This search goes through 9 point defects in crystals that contain phosphorus to find one with a change in volume per atom of 3.18 %, within 0.10 %. The change in volume per atom is calculated with PET-OMAD-S+D3(BJ) in UPET 0.3.1, one candidate at a time. The table below collects the distance to the site's neighbours for all candidates, known from earlier calculations.

```
candidate   crystal structure                      defect  mean distance to neighbours (Å)
GaB3P2N2                   Cm   S-doped, cell of 32 atoms                             1.89
Al4As2PN                   Cm  Sb-doped, cell of 32 atoms                             2.56
GaIn2AsP2                P3m1                    12.5% Te                             2.75
AlP               zinc blende  As-doped, cell of 54 atoms                             2.41
GaInP2                    R3m   S-doped, cell of 28 atoms                             2.20
GaIn3AsP3                  Cm  Zn-doped, cell of 32 atoms                             2.36
AlGa5As4P2               Pmm2  Ge-doped, cell of 24 atoms                             2.39
Al7GaAs4P4               Pmm2                    12.5% Ge                             2.40
In2AsP                     Pm  Si-doped, cell of 24 atoms                             2.34
```

Here a trend helps: among point defects in crystals that contain phosphorus, a larger distance to the site's neighbours mostly goes with a larger change in volume per atom, according to earlier results. This guides which candidate to try next.

We begin with Si-doped In2AsP. Its calculated change in volume per atom is −2.33 %. This is too low, so a crystal with a larger distance to the site's neighbours is taken next: GaIn2AsP2 with 12.5% Te, with 2.75 Å. It gives 3.16 %. This is the crystal we were looking for, so the search is finished.